The aim is to find the share of Y replaced by Sc for which YCu (CsCl type) has a mean nearest-neighbour distance of 2.9289 Å, with a tolerance of 0.0100 Å. Each run is a calculation with PBE in the unnamed plane-wave code. Keep in mind that runs exist for 0, 25, 50, 75 and 100 % only.

The first run, at 100 %, gives 2.8220 Å. The first run was made at an extreme setting, and the result was below the target. Only one side of the range is left to try. With 50 % the value is 2.9235 Å. The result lies within the tolerance, and no further runs are needed.